Which pressure brings the mean nearest-neighbour distance of BN (wurtzite) to 1.538 Å, within 0.001 Å, was established by successive PET-OMAD-S calculations with UPET 0.3.1. Calculations are available only at 0, 4, 8 and 16 GPa, so the search is confined to these settings.

The value obtained at 0 GPa, the starting point, is 1.559 Å. Because pressure usually brings the atoms closer together, a result that is too high points to the side of the range where 8 GPa lies, and the run at that setting gave 1.548 Å. A linear estimate based on the two most recent runs places the target near 15.3 GPa, so the next calculation is made at 16 GPa, the closest available setting. It yields 1.538 Å. This lies within the tolerance, and the search ended there.

The runs described above are listed in the following table in the order in which they were carried out.

| pressure (GPa) | mean nearest-neighbour distance (Å) |
|---|---|
| 0 | 1.559 |
| 8 | 1.548 |
| 16 | 1.538 |